We search 12 crystals of two elements for one with a Young's modulus of 100 GPa within 10 GPa, calculating the Young's modulus with optB88-vdW in SIESTA 5.4.2 for one candidate at a time. The table below lists the formation energy of each candidate from earlier calculations.

| candidate | formation energy (eV/atom) |
|---|---|
| HfN (rock salt) | −2.133 |
| Al3Rh (Cu3Au type) | −0.484 |
| ZrO2 (P4_2/nmc) | −3.799 |
| PtSe2 (CdI2 type) | −0.327 |
| Mg2Sn (antifluorite) | −0.225 |
| LaIn (CsCl type) | −0.511 |
| HgTe (wurtzite) | −0.170 |
| IrO2 (Pa-3) | −1.124 |
| YS (rock salt) | −2.356 |
| GaN (zinc blende) | −0.752 |
| NaCu2 (cubic Laves) | 0.043 |
| Ti2Co (antifluorite) | −0.108 |

For crystals of two elements, earlier results link a higher formation energy to a lower Young's modulus in most cases, which directs the search.

We start with IrO2, whose Young's modulus comes out at 369 GPa. Since the result is too high, the next candidate has a higher formation energy. For NaCu2 (0.043 eV/atom), we obtain 94 GPa. With this result, the search finds the crystal that matches the target of 100 GPa.